Calculations with PBEsol in Quantum ESPRESSO were used to find the pressure at which the lattice parameter a of BAs (zinc blende) is 4.781 Å, within 0.006 Å. Only 0, 3, 6, 9 and 12 GPa can be run, and nothing in between.

The initial calculation at 3 GPa gives 4.748 Å. Current result: too low. Pressure usually shortens the lattice parameters, so the correction points one way, and 0 GPa is the next run. It gives 4.781 Å. That is close enough to 4.781 Å to be within the tolerance, so no further runs are needed.